The question here is at which pressure the lattice parameter c of Ag2PdO2 (Immm) reaches 9.940 Å, within 0.020 Å. Calculations with PBE in VASP 6.6.1 are used to answer it. Calculations can be run only at the following settings: 0, 2, 4 and 8 GPa.

We start at 0 GPa, which gives 10.233 Å. So far the result is too high. It is known that pressure usually shortens the lattice parameters, and this points to 4 GPa as the next setting. That run gives 9.942 Å. The value falls within the tolerance of the target, which completes the search in two runs.